We determine, with PBEsol calculations in the unnamed code, the biaxial strain in the (001) plane that brings the band gap of Zr2HfTiO8 (I-42m) to 3.467 eV within 0.007 eV. The available settings are limited to 0, +0.75, +1.5 and +2.25 %.

We start at +1.5 %, which gives 3.391 eV.

The value is below the target. Since a single run gives no direction, a second run follows at 0 %, with 3.467 eV.

The result lies within the tolerance, so the search stops here.